### Step by step: setting the density of Ga4SbAs2P (Pm) with the biaxial strain in the (001) plane

Here we search for the biaxial strain in the (001) plane that gives Ga4SbAs2P (Pm) a density of 5.31 g/cm³, to within 0.01 g/cm³. The calculations are done with PET-MAD-S 1.6, using UPET. To answer this, we work with a short list of settings: -3.6, -2.4, -1.2 and 0 %. No other settings can be used for the runs.

The first run, at −1.2 %, gives 5.22 g/cm³.

At this point the result is too low. Here a basic fact helps us: stretching a crystal usually lowers its density. Following it, we choose −2.4 % for the next run and obtain 5.31 g/cm³. That result lies within the tolerance, and we can stop here. The search took two runs.